### A search of point defects in crystals that contain phosphorus for a prescribed change in volume per atom

One of 14 point defects in crystals that contain phosphorus is to be identified whose change in volume per atom comes to 1.164 %, within 0.100 %. The candidates are calculated in turn with PET-OMAD-S+D3(BJ) in UPET.

The following table lists the candidates together with their distance to the site's neighbours, taken from earlier calculations.

| candidate | crystal structure | defect | mean distance to neighbours (Å) |
|---|---|---|---|
| GaIn3SbP3 | Pmm2 | 16.7% Sn | 2.66 |
| Al2GaInP4 | P-4m2 | 25% Bi | 2.66 |
| GaP | wurtzite | Si-doped, −0.75% biaxial strain in the (0001) plane, cell of 36 atoms | 2.27 |
| AlGaPN | P3m1 | Sn-doped, +2% biaxial strain in the (0001) plane, cell of 36 atoms | 2.13 |
| GaIn2AsP2 | P3m1 | Cd-doped, cell of 24 atoms | 2.55 |
| GaInP2 | R3m | Si-doped, cell of 28 atoms | 2.23 |
| AlGa3P4 | P-42m | 8.33% Si, +2.4% biaxial strain in the (001) plane | 2.28 |
| Al2AsP | Cm | 8.33% Cd | 2.52 |
| AlP | zinc blende | Mg-doped, cell of 32 atoms | 2.47 |
| TaP | I4_1md | As-doped, cell of 36 atoms | 2.54 |
| Al4As2PN | Cm | Sb-doped, cell of 32 atoms | 2.56 |
| AlGa2As2P | Imm2 | Se-doped, cell of 30 atoms | 2.51 |
| Al7GaAs4P4 | Pmm2 | 12.5% Ge | 2.40 |
| GaB3P2N2 | Cm | S-doped, cell of 32 atoms | 1.89 |

Within point defects in crystals that contain phosphorus, those with a larger distance to the site's neighbours have in earlier results mostly shown a larger change in volume per atom. The next candidate is chosen with this in mind.

Starting with Al2AsP with 8.33% Cd, one obtains 1.542 %.

The value lies above the target. Choosing a smaller distance to the site's neighbours, the next candidate is Mg-doped AlP at 2.47 Å, giving 1.123 %.

This crystal is therefore the one sought, and the search ends.